**A search for a set minimum direct gap across crystals of two elements**

The task is to find which of 9 crystals of two elements has a minimum direct gap of 5.82 eV, within 0.10 eV. We calculate the minimum direct gap one candidate at a time with TPSS in VASP. We relax all structures with PBE before these calculations.

Each candidate's mean atomic mass is already known and appears below.

```
candidate    structure  mean atomic mass (u)
AlP        zinc blende                 28.98
SiO2            C222_1                 20.03
AlN           wurtzite                 20.49
Si3N4            I-43d                 20.04
ZrO2            rutile                 41.07
GeO2            rutile                 34.88
SiGe                Cm                 50.36
TeO2        P2_12_12_1                 53.20
ZnTe          wurtzite                 96.49
```

Within crystals of two elements, a higher mean atomic mass mostly means a smaller minimum direct gap, as earlier results show. This trend steers the selection.

Starting with TeO2, we obtain 3.24 eV.

That is too low, so the next candidate has a lower mean atomic mass: SiO2, at 20.03 u. It gives 5.83 eV.

That result matches the target within the tolerance, and this crystal is the one the search looks for.